This search asks which of 9 films that contain selenium reaches an ionisation energy of 5.61 eV, with a tolerance of 0.05 eV. The calculations use PBEsol in GPAW with local orbitals and treat the candidates one by one. The geometry of each crystal was taken from a previous relaxation, which used r2SCAN as its method.

The band gap of each candidate is already known from earlier calculations, and the table below lists it.

```
candidate,crystal structure,film,band gap (eV)
Cd3SeS2(100),Imm2,8.4 Å,1.57
Cd2SeS(100),Pmn2_1,4.2 Å,2.19
Ge6TeSe5(010),Cm,17.8 Å,0.63
MgHgSe2(11-20),R3m,8.6 Å,1.39
Zn5Te4Se(010),Cm,8.5 Å,1.84
GeSn2Te2Se(11-20),P3m1,8.5 Å,0.79
ZnHgTeSe(11-20),P3m1,4.3 Å,2.12
ZnCd2Te2Se(010),Imm2,4.4 Å,1.65
Pb3Se2S(11-20),P-3m1,8.5 Å,1.11
```

Earlier results for films that contain selenium show that those with a larger band gap mostly have a higher ionisation energy as well, and we can use this to guide our choice. A first calculation for Pb3Se2S(11-20) gives 4.47 eV. That falls short of the target, so we move to a larger band gap and calculate Cd2SeS(100) (2.19 eV). The result is 5.90 eV. From a linear estimate based on the last two results, the target lies at a band gap of about 1.97 eV. Among those left, Zn5Te4Se(010) is nearest (1.84 eV) and gives 5.31 eV. Estimate by straight line: band gap ≈ 2.02 eV. Next ZnHgTeSe(11-20) (2.12 eV): 5.62 eV. That is close enough to 5.61 eV, which makes this crystal the one we wanted. We needed four runs to find it.